### Search among point defects in crystals that contain tungsten for a crystal with a given change in volume per atom

Candidates from 9 point defects in crystals that contain tungsten are calculated one by one with SevenNet-0+D3(BJ) in SevenNet 0.13.0 until one has a change in volume per atom of 0.78 % within 0.09 %. The table lists the distance to the site's neighbours of each candidate from previous calculations.

```
candidate	crystal structure	defect	mean distance to neighbours (Å)
WMo3SeS7	P3m1	I-doped, cell of 48 atoms	2.7447
WMoS4	P-6m2	Fe-doped, cell of 24 atoms	2.3324
WTeSe	P6_3mc	As-doped, cell of 24 atoms	2.5508
WMoTe2SeS	Cm	Sn-doped, cell of 24 atoms	2.8271
WMoSe4	P-6m2	Te-doped, cell of 24 atoms	2.7050
W3MoS8	Pmm2	P-doped, cell of 24 atoms	2.4367
WSeS	P3m1	Sb-doped, cell of 36 atoms	2.6979
W3MoSe4S4	Cm	12.5% Cl	2.5269
W2Mo2SeS7	P3m1	16.7% V	2.4134
```

Previous results for point defects in crystals that contain tungsten link a larger distance to the site's neighbours mostly to a larger change in volume per atom, and the choice is based on this. P-doped W3MoS8 comes first and gives -0.31 %. A larger distance to the site's neighbours should raise the result, so Sb-doped WSeS (2.6979 Å) is calculated next, giving 0.93 %. This is too high, so a crystal with a smaller distance to the site's neighbours follows: As-doped WTeSe (2.5508 Å), which gives 0.02 %. Based on the results so far and the search rule, the wanted crystal should have a distance to the site's neighbours between 2.5508 Å and 2.6979 Å, but none of the untried candidates falls in this range. The closest result was that of Sb-doped WSeS, 0.93 %.